For ZrS2 (P2_1/c), the aim is to find the thickness of a film with (001) faces at which the minimum direct gap comes to 1.208 eV within 0.005 eV. Calculations with PBEsol, carried out in the unnamed plane-wave code, settle the matter. The search is confined to the settings 6.2, 9.3, 12.4 and 15.6 Å, since these are the only ones at which a run can be made.

We begin at 15.6 Å, where the calculation gives 1.048 eV. Since the first run used a boundary setting and fell short of the target, there was no choice about the direction in which to proceed. The following run, with 12.4 Å, gave 1.128 eV. The last step went the right way but not far enough, so the next run goes further, to 6.2 Å. It gives 1.207 eV. This meets the target 1.208 eV within the tolerance, which concludes the search after three runs.